How the biaxial strain in the (001) plane can be chosen to give SiO2 (rutile) a set mean nearest-neighbour distance

Using PBE in VASP, we search for the biaxial strain in the (001) plane at which the mean nearest-neighbour distance of SiO2 (rutile) equals 1.7782 Å to within 0.0005 Å. In answering this, we are restricted to the settings at which a run can be made, namely -1.5, 0, +1.5 and +3 %.

We begin at 0 %, where the calculation yields 1.7752 Å. Since the result is too low and one point does not reveal the direction, we try +1.5 % next and obtain 1.7717 Å.

The straight line through the two most recent runs crosses the target at about −1.3 %. Taking the closest available setting, −1.5 %, we find 1.7780 Å. This meets the target of 1.7782 Å within the tolerance, which brings the search to an end.